**Which of the crystals of space group Pmma has the wanted maximum atomic spin moment**

Which of the 9 crystals of space group Pmma has a maximum atomic spin moment of 6.7 μB, within 0.1 μB? We calculate the maximum atomic spin moment of one candidate after another with PBE+U in VASP 6.6.1.

The following table gives the volume per atom of every candidate, as found in earlier calculations.

```
candidate   volume per atom (Å³)
EuAl4Co                     18.3
GdCoSn4                     24.3
RbIn2CoF10                  14.9
MnPdO3                      11.6
RbCrIn2F10                  15.0
CsScMn2F10                  14.5
EuAl4Pd                     19.6
Gd2Pd3Ge2                   20.4
GdAl4Co                     17.3
```

Since earlier results for crystals of space group Pmma show that a larger volume per atom mostly comes with a larger maximum atomic spin moment, we choose the next candidate with this in mind.

1. The first candidate is RbIn2CoF10, whose maximum atomic spin moment comes out at 3.2 μB.
2. That is too low, so the next candidate should have a larger volume per atom: GdCoSn4, with 24.3 Å³, which gives 7.0 μB.
3. The value is too high. A smaller volume per atom should help, so we take Gd2Pd3Ge2, whose volume per atom is 20.4 Å³, and obtain 6.9 μB.
4. That is too high, so the next candidate should have a smaller volume per atom: EuAl4Pd, with 19.6 Å³, which gives 6.7 μB.

The search is thus finished after four runs, since this crystal is the one we set out to find.